Si8GeSn3 (Cm): adjusting share of Sn replaced by Pb to reach a set lattice parameter b

Goal: a lattice parameter b of 4.070 Å (within 0.002 Å) for Si8GeSn3 (Cm), reached by changing the share of Sn replaced by Pb. Calculations were done with PBEsol in VASP 6.6.1. Calculations could be set up at 0, 33.3, 66.7 and 100 % and at no other settings.

A first run was made at 0 % and gave 4.028 Å. After the first run at the end of the range gave too low a value, the only settings left were on one side of it. We ran 66.7 % next. The result was 4.063 Å.

The change was in the right direction and not large enough, so the next run went further, to 100 %, giving 4.070 Å. That result met the target of 4.070 Å, and no further runs were made.